The task is to find which of 12 crystals of space group C2/m has a Young's modulus of 61.1 GPa, within 5.0 GPa. We shall calculate the Young's modulus with SevenNet-0 in SevenNet, taking one candidate after another.

The table below lists the volume per atom of each candidate, taken from earlier calculations.

```
candidate,volume per atom (Å³)
ZrTa2Ga9,16.6
Mg5CuO6,9.7
Ba2LaVO6,15.6
SrCa4O5,14.8
Co2PdPt,13.5
FeNi5O6,9.6
Al3CoIr2,13.1
ZnSiO3,9.8
W2MoSi6,13.7
BaSrO4,20.0
MgGeO3,11.3
HfGeO4,13.1
```

Among crystals of space group C2/m, a larger volume per atom has mostly gone with a lower Young's modulus in earlier results, and this helps us decide what to try next. First, Ba2LaVO6: the calculation gives 72.8 GPa. Too high. Following the rule of thumb, we move to a larger volume per atom and try ZrTa2Ga9 (16.6 Å³), which gives 64.3 GPa. That falls within the tolerance, so the search among the crystals is complete.